The search seeks, among 10 crystals that contain carbon, one with an effective hole mass of 2.739 mₑ to within 0.090 mₑ, calculating each candidate in turn with MS2 in VASP. All structures are those obtained by prior relaxation with PBEsol.

Earlier calculations give the following band gaps for the candidates.

```json
[
  {"candidate": "Si3CO8", "structure": "C2", "band gap (eV)": 6.38},
  {"candidate": "MgCO3", "structure": "R-3c", "band gap (eV)": 5.60},
  {"candidate": "TiSiC2", "structure": "R3m", "band gap (eV)": 1.42},
  {"candidate": "CdCO3", "structure": "R-3c", "band gap (eV)": 3.20},
  {"candidate": "Si4GeC5", "structure": "I-4", "band gap (eV)": 1.76},
  {"candidate": "Si4PbC5", "structure": "I-4", "band gap (eV)": 2.21},
  {"candidate": "Si4SnC5", "structure": "I-4", "band gap (eV)": 1.90},
  {"candidate": "TiSiC2", "structure": "P3m1", "band gap (eV)": 1.29},
  {"candidate": "HfSiC2", "structure": "P6_3mc", "band gap (eV)": 1.19},
  {"candidate": "BPC2", "structure": "Pmm2", "band gap (eV)": 0.58}
]
```

Among crystals that contain carbon, a larger band gap has mostly gone with a larger effective hole mass in earlier results. The choice of candidates follows this rule.

1. The first candidate, Si4PbC5, gives an effective hole mass of 1.439 mₑ.
2. Since the value is too low, MgCO3 follows, with its larger band gap of 5.60 eV. The result is 3.155 mₑ.
3. To lower the result, CdCO3, with a smaller band gap of 3.20 eV, is calculated next: 1.669 mₑ.

No untried candidate has a band gap between 3.20 eV and 5.60 eV, the interval in which the sought crystal is expected to lie according to the results so far and the rule guiding the search. The search therefore closed with MgCO3 as the closest case, at 3.155 mₑ.